In this example we have 13 crystals of space group Pa-3 and want to find one whose maximum zone-centre phonon frequency without LO shift is 263.04 cm⁻¹, within 20.00 cm⁻¹. The maximum zone-centre phonon frequency without LO shift is calculated for one candidate at a time, using PBE in VASP 6.6.1.

Before calculating anything, we collect the known mean atomic mass of every candidate in a table.

```
candidate  mean atomic mass (u)
PtSb2                    146.20
GaSb2                    104.41
HgO2                      77.53
HfS2                      80.87
PdSb2                    116.65
GeO2                      34.88
GeS2                      45.58
AuSb2                    146.83
TiO2                      26.62
MgF2                      20.77
RuSe2                     86.34
ZnS2                      43.17
SnS2                      60.94
```

To choose among the candidates, we rely on earlier results for crystals of space group Pa-3. In those, a higher mean atomic mass has mostly been accompanied by a lower maximum zone-centre phonon frequency without LO shift.

We begin with HfS2, whose maximum zone-centre phonon frequency without LO shift comes out as 343.91 cm⁻¹. The result is too high. Following our rule, we turn to GaSb2, which has a higher mean atomic mass of 104.41 u, and obtain 150.44 cm⁻¹. Estimate by straight line: mean atomic mass ≈ 90.71 u. Next RuSe2 (86.34 u): 267.00 cm⁻¹. Since this result falls within the tolerance, we have found the crystal that matches 263.04 cm⁻¹, after three runs.